Our goal here is a density of 5.51 g/cm³ for AlCuTe2 (I-42d), within 0.01 g/cm³. We vary the biaxial strain in the (001) plane and calculate each setting with PBEsol+D3 in SIESTA. The settings we can actually compute are -2.4, -1.6, -0.8 and 0 %, and that is the full list.

The first run, at −1.6 %, gives 5.47 g/cm³.

Right now we are too low. Here the physics helps: stretching a crystal usually lowers its density. That points us to −2.4 %, which gives 5.51 g/cm³.

Close enough: the result sits within the tolerance, so the search ends here.